The biaxial strain in the (001) plane at which GaInP2 (P-4m2) attains a prescribed minimum direct gap

Calculations with GLLB-SC, carried out in GPAW, are used to find the biaxial strain in the (001) plane at which GaInP2 (P-4m2) has a minimum direct gap of 1.43 eV, to within 0.01 eV. Structural relaxation preceded the calculations and was carried out with PBE. At settings other than -2, -1, 0, +1 and +2 %, no runs could be done.

Starting at 0 %, one obtains 1.55 eV.

Being too high, the result calls for a change of setting whose direction is not yet known. The run at -1 % gives 1.61 eV.

By a linear estimate based on the last two runs, the target lies at about +2.0 %. The next run is therefore at +2 %, with the result 1.43 eV.

This result is close enough to the target of 1.43 eV, so the search stops here, after three runs in total.